For Ge (P4_32_12), we search for the thickness of a hydrogen-capped film with (001) faces that brings the band gap to 1.8 eV, within 0.1 eV. Each run uses PBE in GPAW. The available runs use 5.4, 7.2, 9 and 10.7 Å, and nothing lies in between.

Starting at 7.2 Å, we find 1.4 eV. This is too low, and a single run does not show which way to go. A second run at 10.7 Å gives 1.1 eV. The last step goes the wrong way, so the next run lies on the other side, at 5.4 Å. It gives 1.8 eV. This lies within the tolerance, so the search stops after three runs.